The task is to find the strain along [001] under uniaxial stress at which Ca3SbN (Pm-3m) has a transverse strain of 0.244 %, to within 0.030 %. Calculations with PET-OMAD-S, run in UPET, are used for this. Only the settings -1.6, -0.8, +0.8 and +1.6 % can be computed.

At +1.6 %, the starting point, the result is -0.248 %. The value so far is too low. Since a crystal that is stretched in one direction usually shrinks across it, the next setting is -0.8 %, which gives 0.124 %. A straight line through the last two runs reaches the target at about -1.57 %. The nearest available setting is -1.6 %, which gives 0.252 %. Since this value is within the tolerance, no further run is needed. In total, the search took three runs.